Which of 12 crystals of space group P-4m2 has a transverse speed of sound of 1.654 km/s, within 0.100 km/s? To find out, the transverse speed of sound is calculated with r2SCAN in GPAW for one candidate at a time.

Each candidate has a mean nearest-neighbour distance known from earlier calculations. These values appear in the following table.

\begin{tabular}{lr}
\hline
candidate & mean nearest-neighbour distance (Å) \\
\hline
ZnGeAs2 & 2.4314 \\
HgCdSe2 & 2.6612 \\
Zn3HgSe4 & 2.4812 \\
SiPb3 & 2.7947 \\
GaBP2 & 2.1199 \\
CsKMgSe2 & 2.9993 \\
AgInTe2 & 2.7895 \\
ZnCdTe2 & 2.6999 \\
Ge3C & 2.1682 \\
B2SbAs & 2.1461 \\
GaAgSe2 & 2.4907 \\
Li2Mg2BiAs & 2.7639 \\
\hline
\end{tabular}

Among crystals of space group P-4m2, a larger mean nearest-neighbour distance has mostly gone together with a lower transverse speed of sound in earlier results, and the search makes use of this.

The search starts with B2SbAs. Its transverse speed of sound is 4.379 km/s. This is too high, so a crystal with a larger mean nearest-neighbour distance comes next: SiPb3, with 2.7947 Å. It gives 1.269 km/s. A linear estimate from the two latest results places the target near a mean nearest-neighbour distance of 2.7144 Å. Among the remaining candidates, ZnCdTe2 (2.6999 Å) is closest, and its result is 1.826 km/s. Drawing a straight line through the last two points, one expects the target at a mean nearest-neighbour distance of roughly 2.7292 Å. The nearest remaining crystal is Li2Mg2BiAs, with 2.7639 Å, which yields 2.735 km/s. Contrary to the rule of thumb, Li2Mg2BiAs lies further from the target than the previous candidate. The mean nearest-neighbour distance alone does not decide the outcome, and the search goes on. Being too high, the value points to a larger mean nearest-neighbour distance. Accordingly, AgInTe2 (2.7895 Å) is calculated next, giving 1.569 km/s. The crystal sought is therefore this one, found within the tolerance of the target after five runs.